This problem asks for the biaxial strain in the (0001) plane that brings the mean nearest-neighbour distance of Ge2Sn2Se3S (R-3m) to 2.8448 Å, within 0.0020 Å. Each run is a PBEsol calculation in Quantum ESPRESSO 7.5. Runs are possible at 0, +0.8, +1.6 and +2.4 %, and at no intermediate or other setting.

The first run, at +2.4 %, gives 2.8476 Å.

With the value too high, the choice of the next setting follows from physics: stretching a crystal usually moves its atoms apart. The run at +1.6 % gives 2.8396 Å. Neither +1.6 % nor +2.4 % gives a result within the tolerance, although the target of 2.8448 Å lies between them and they are neighbours among the available settings. The nearer one is +2.4 %, with 2.8476 Å. By linear interpolation, the target would be reached at about +2.12 %.